**Which of the indium-doped crystals that contain gallium has the wanted change in volume per atom**

Among 11 indium-doped crystals that contain gallium, we look for one whose change in volume per atom is 1.9 %, allowing 0.1 %. Each candidate's change in volume per atom is calculated in turn using PET-MAD-S 1.6 in UPET. For reference, the table lists the distance to the site's neighbours of each candidate, taken from earlier calculations.

```
candidate    crystal structure                      defect  mean distance to neighbours (Å)
GaAl3As4                    Pm  In-doped, cell of 32 atoms                            2.614
AlGaAsN                    R3m  In-doped, cell of 28 atoms                            2.362
GaPt6Sn                 P4/mmm  In-doped, cell of 32 atoms                            2.844
AlGa3O6                     R3  In-doped, cell of 40 atoms                            2.123
Ti5Ga4                P6_3/mcm  In-doped, cell of 36 atoms                            2.889
Al2Ga3As2P3                R3m  In-doped, cell of 30 atoms                            2.576
Ga3AlAs4                  Pmm2  In-doped, cell of 32 atoms                            2.602
AlGa2SbAs2                Imm2  In-doped, cell of 30 atoms                            2.637
GaAlP2                      Cm  In-doped, cell of 32 atoms                            2.510
GaCuGe2O6                   R3  In-doped, cell of 40 atoms                            2.119
Al4GaP5                    R3m  In-doped, cell of 30 atoms                            2.519
```

Among indium-doped crystals that contain gallium, a larger distance to the site's neighbours has mostly gone together with a smaller change in volume per atom in earlier results. This trend, which we apply only within indium-doped crystals that contain gallium, guides our choice. For the first candidate, In-doped GaAl3As4, the calculation gives 1.4 %. As this falls short, the next choice is In-doped GaAlP2, whose distance to the site's neighbours of 2.510 Å is smaller, and its result is 1.6 %. On a straight line through the last two points, the target corresponds to a distance to the site's neighbours of about 2.354 Å. We therefore take In-doped AlGaAsN, whose distance to the site's neighbours of 2.362 Å is the closest left, and obtain 2.5 %. After three runs, the search stops without finding the crystal it was meant to find. The rule behind the search and the values obtained so far place the wanted distance to the site's neighbours between 2.362 Å and 2.510 Å, but no remaining candidate has a distance to the site's neighbours in that range. Of the crystals computed, In-doped GaAlP2 came closest, with 1.6 %.